For YSc4N5 (C2/m), the formation energy depends on the share of Sc replaced by Al. We look for the setting that gives -1.7796 eV/atom, within 0.0300 eV/atom, using PBEsol in VASP 6.6.1. Only a fixed set of settings can be run: 0, 25, 50, 75 and 100 %.

A first calculation at 100 % gives -1.3372 eV/atom. The first setting tried was the outermost one available. The value it produced was too high. Only one direction is left open. The next run uses 75 % and returns -1.4603 eV/atom. From the last two points, a straight line predicts the target at roughly 10 %. At 0 %, the nearest available setting, we get -2.0144 eV/atom. Drawing a straight line through the last two results, we expect the target near 32 %. We run at 25 %, the closest setting available, and obtain -1.7941 eV/atom. The result lies within the tolerance, so no further runs are needed.

The runs described so far are gathered below. Each row is one run, listed in the order in which it was made.

| share replaced (%) | formation energy (eV/atom) |
|---|---|
| 100 | -1.3372 |
| 75 | -1.4603 |
| 0 | -2.0144 |
| 25 | -1.7941 |